The question addressed here is which isotropic strain brings the pressure of ZnSe (zinc blende) to 2.9 GPa, to within 0.4 GPa, and it is answered by a series of PBE calculations with the unnamed plane-wave code. Within the present set of calculations, the setting can take only the values -1.54, -0.49, +0.87 and +3.34 %, and values in between are not accessible.

The search opens with a run at +0.87 %, which gives -1.4 GPa.
As the current result is too low and compressing the lattice raises the pressure, the search continues on the side this indicates, with -0.49 %. That run gives 0.9 GPa.
A linear estimate based on the two latest runs puts the target near -1.7 %. Running at -1.54 %, the nearest available setting, we obtain 2.9 GPa.
With this value inside the tolerance, the search is complete after three runs.

The runs described above are listed in the table below in the order in which they were carried out.

```
strain (%),pressure (GPa)
0.87,-1.4
-0.49,0.9
-1.54,2.9
```